We look for the biaxial strain in the (100) plane at which the mean nearest-neighbour distance of VCrO4 (P-42_1m) reaches 1.904 Å within 0.001 Å, and answer this with PET-OMat-S calculations in UPET 0.3.1. Only the settings -2.4, -1.2, 0, +1.2 and +2.4 % are open to calculation.

The first run, at 0 %, gives 1.889 Å. The value so far is too low. Since stretching a crystal usually moves its atoms apart, the next run moves to +1.2 %, which gives 1.897 Å.

A straight line through the last two runs reaches the target at about +2.2 %. The nearest available setting is +2.4 %, and it gives 1.904 Å. The result meets the target within the tolerance, and the search stops after three runs.